To find which of 13 crystals that contain aluminium reaches a minimum direct gap of 3.02 eV within 0.20 eV, the minimum direct gap is calculated for one candidate after another with PBE in Quantum ESPRESSO 7.5.

From earlier calculations, the volume per atom values are as follows.

```
candidate           volume per atom (Å³)
AlHO2 (Pnnm)                       7.126
Al3SbP2 (Imm2)                    23.563
LuScAl2O6 (Fm-3m)                  9.760
AlGaO3 (R3c)                       9.400
AlGa2Sb3 (I-4m2)                  29.962
Al2CO (P-6m2)                     10.717
K4LiAlF8 (C2/m)                   15.420
HfAl2PbO6 (P4/mmm)                10.445
ScAlO3 (Cc)                       14.755
AlGaCu2S4 (P-3m1)                 19.345
AlIn2BN4 (I-42m)                  11.544
Al3As2P (I-4m2)                   22.618
Al3InO6 (R-3)                      9.778
```

The choice follows a trend seen in earlier results for crystals that contain aluminium: where the volume per atom is larger, the minimum direct gap is mostly smaller.

For Al3InO6, the first candidate, the minimum direct gap comes out as 3.68 eV.

The value is above the target, so AlIn2BN4 comes next. Its volume per atom, 11.544 Å³, is larger, and its result is 0.80 eV.

From the last two points, a linear estimate points to a volume per atom of roughly 10.183 Å³. HfAl2PbO6, with 10.445 Å³, is the nearest candidate left. Its result is 3.06 eV.

This is the crystal that was looked for, after three runs.